### Tuning the maximum zone-centre phonon frequency without LO shift of In2SeS (P-3m1) by biaxial strain in the (0001) plane

The aim here is to find the biaxial strain in the (0001) plane at which In2SeS (P-3m1) has a maximum zone-centre phonon frequency without LO shift of 293.2 cm⁻¹, to within 1.0 cm⁻¹. The runs were done with PBE+D3(BJ) in VASP. Calculations are available only at the following settings: -4.5, -3, -1.5 and 0 %.

The search begins at -4.5 %, which gives 302.2 cm⁻¹. The first run sat at one end of the available settings and its value came out too high. That leaves only the settings on one side, so the next run uses -1.5 %, which gives 283.3 cm⁻¹. A straight line through the last two runs reaches the target at about -3.1 %. The nearest available setting is -3 %, which gives 292.6 cm⁻¹. This is within the tolerance of the target, so the search stops here after three runs.